The in-plane stress of MgAlMo4 (C2/m) is to be brought to -5.5 GPa, within 0.5 GPa, by choosing the biaxial strain in the (001) plane. PET-OMat-S calculations in UPET 0.3.1 are used. Runs can be made at -2.4, -1.2, +1.2 and +2.4 % only.

The search starts at -1.2 %. This gives -2.6 GPa. The result so far was too high. Since more stretching needs more tensile stress, the next run used -2.4 %. It gave -5.2 GPa. The value is within the tolerance of the target, so the search stopped.